For CaBe2As2 (P-3m1), we search for the thickness of a film with (11-20) faces that brings the mean nearest-neighbour distance to 2.3761 Å, accepting any result within 0.0010 Å. All runs use PET-OMat-S+D3(BJ) in UPET. Runs are available at 5.7, 7.6, 9.5 and 11.4 Å and at no other settings.

A first calculation at 7.6 Å returns 2.3552 Å. That is below the target. To learn which way to go we need a second point, and at 5.7 Å the result is 2.3548 Å. Since the last step took us away from the target, the next setting is 9.5 Å, on the other side. It gives 2.3671 Å. Since the last step helped but did not go far enough, we move on in the same direction to 11.4 Å. The result is 2.3757 Å. The result is close enough to the target of 2.3761 Å, and no further runs are needed.